Finding the share of Sc replaced by Ga that gives ScAlN2 (R-3m) a target volume per atom

Calculations with PBEsol in the unnamed plane-wave code are used to find out at which share of Sc replaced by Ga the volume per atom of ScAlN2 (R-3m) equals 9.72 Å³, to within 0.04 Å³. Calculations are possible at 0, 33.3, 66.7 and 100 %. Settings in between these values are not covered.

At 100 %, the first calculation gives 8.84 Å³.

With the first run at the edge of the available settings already too low, the search can only continue in one direction. It proceeds to 33.3 %, where the result is 9.46 Å³.

From the last two runs, a linear estimate puts the target at about 5 %. The run is made at 0 %, the nearest available setting, and gives 9.73 Å³.

The search is complete after three runs, because this value is within the tolerance.